The target is an elastic constant C33 of 60.3 GPa, within 9.0 GPa. The candidates are 12 crystals of space group I-4. One candidate at a time is calculated with MACE-MPA-0 in MACE 0.3.16.

The following table shows the volume per atom for each candidate. The values come from earlier calculations.

\begin{tabular}{lr}
\hline
candidate & volume per atom (Å³) \\
\hline
AgGeBO4 & 12.462 \\
SiGeSn2O8 & 10.410 \\
Ga4InP5 & 22.007 \\
AlAgPbTe4 & 35.572 \\
BeSeO4 & 13.625 \\
Zr2HfSiO8 & 11.029 \\
HfNbGe2O8 & 10.419 \\
BeSO4 & 12.374 \\
Al5SbP4 & 22.203 \\
Sc2AlGaN4 & 12.816 \\
InB4Sb4P & 19.300 \\
MgCu4O5 & 11.790 \\
\hline
\end{tabular}

This search draws on earlier results for crystals of space group I-4. In those, the elastic constant C33 was mostly lower when the volume per atom was larger. The next candidate is chosen accordingly.

1. For HfNbGe2O8, the first candidate, the elastic constant C33 is 284.8 GPa.
2. The target is lower. Hence AlAgPbTe4 is tried, whose volume per atom is larger at 35.572 Å³. Its value is 31.6 GPa.
3. The target is higher. Hence Al5SbP4 is tried, whose volume per atom is smaller at 22.203 Å³. Its value is 123.9 GPa.

No match was found. For the wanted crystal, the volume per atom should lie between 22.203 Å³ and 35.572 Å³. This follows from the results so far and from the rule that guided the search. No candidate left untried falls between these values. The result nearest to this range was that of AlAgPbTe4, at 31.6 GPa.